**Searching crystals of three elements for a chosen minimum direct gap**

We search among 11 crystals of three elements for one with a minimum direct gap of 4.388 eV within 0.200 eV, computing one candidate after the other with G0W0@PBE in VASP. A relaxation with PBEsol provides the crystal structures used here. The table below lists the known mean atomic mass of each candidate.

```json
[
  {"candidate": "ZrMoO5 (Pm)", "mean atomic mass (u)": 38.17},
  {"candidate": "YTaO4 (Cmmm)", "mean atomic mass (u)": 55.64},
  {"candidate": "Al5As4P (R3m)", "mean atomic mass (u)": 46.56},
  {"candidate": "HfSiO4 (I-4m2)", "mean atomic mass (u)": 45.10},
  {"candidate": "Ga2SbP (P-4m2)", "mean atomic mass (u)": 73.05},
  {"candidate": "Na2HgO2 (I4/mmm)", "mean atomic mass (u)": 55.71},
  {"candidate": "LiTaO3 (P4/mbm)", "mean atomic mass (u)": 47.18},
  {"candidate": "CaTiO3 (Amm2)", "mean atomic mass (u)": 27.19},
  {"candidate": "RbInS2 (I-42d)", "mean atomic mass (u)": 66.10},
  {"candidate": "Zn3SeS2 (P3m1)", "mean atomic mass (u)": 56.54},
  {"candidate": "RbZnF3 (cubic perovskite)", "mean atomic mass (u)": 41.57}
]
```

Earlier results on crystals of three elements guide the search. In that group, crystals whose mean atomic mass is higher mostly have a smaller minimum direct gap.

Na2HgO2 comes first. Its minimum direct gap is 3.538 eV.

Too low, so we turn to a lower mean atomic mass and pick LiTaO3 (47.18 u). The result is 3.946 eV.

A straight line through the last two results places the target at a mean atomic mass of about 37.94 u. Among the remaining candidates, ZrMoO5 comes nearest, with 38.17 u, and gives 2.396 eV.

ZrMoO5 goes against the rule of thumb and moves away from the target. The mean atomic mass alone does not decide, and we go on. Since the value is too low, we choose CaTiO3, with a lower mean atomic mass of 27.19 u, and obtain 4.532 eV.

This meets the target 4.388 eV, so this crystal is the one we look for. The search ends after four runs.